## A crystal with a target bulk modulus among crystals of four elements

Which of 14 crystals of four elements has a bulk modulus of 45 GPa, within 9 GPa? I worked through them one at a time with HSE06 calculations in the unnamed code.

From earlier calculations I already had the mean nearest-neighbour distance of each candidate:

| candidate | structure | mean nearest-neighbour distance (Å) |
|---|---|---|
| Al3CuP2Te2 | P-4m2 | 2.4645 |
| YAlCO | P6_3mc | 1.9955 |
| TaNbGa2O8 | P2 | 1.9198 |
| ZrTaCo4Si4 | Cmmm | 2.3195 |
| BaCaLi2Bi2 | P-3m1 | 3.0601 |
| HfMoSi2C4 | P3m1 | 1.9449 |
| Ta2WMoN4 | Amm2 | 2.1834 |
| ZrTa2SiC4 | P3m1 | 2.0101 |
| KBaV2O6 | Fm-3m | 2.0760 |
| Zr3HfCN3 | Pm-3m | 2.2917 |
| La2SnPbO2 | P4mm | 2.6355 |
| Sr6SiGeO2 | P4/mmm | 2.7270 |
| WMoSi2C4 | P3m1 | 1.9128 |
| MnCoIrGe | F-43m | 2.5819 |

Among crystals of four elements, a larger mean nearest-neighbour distance has mostly gone with a lower bulk modulus in earlier results. I relied on that when picking candidates. I began with MnCoIrGe. Its bulk modulus comes out at 182 GPa. With the value too high, the next candidate is BaCaLi2Bi2, with a larger mean nearest-neighbour distance (3.0601 Å). It yields 32 GPa. To bring the value up, Sr6SiGeO2 is chosen for its smaller mean nearest-neighbour distance (2.7270 Å). Result: 51 GPa. So this is the crystal I was looking for.